We want to find the strain along [001] under uniaxial stress at which the band gap of AlP (zinc blende) reaches 1.38 eV, within 0.01 eV. To answer this, we run LDA calculations in SIESTA 5.4.2. Keep in mind that runs are possible at 0, +0.8, +1.6 and +2.4 % and at no other settings.

Our starting point is 0 %. There the result is 1.41 eV.

Too high at the first, end-of-range setting. That leaves settings on one side only. The next, +0.8 %, gives 1.38 eV. With this, the target of 1.38 eV is met within the tolerance, and we stop.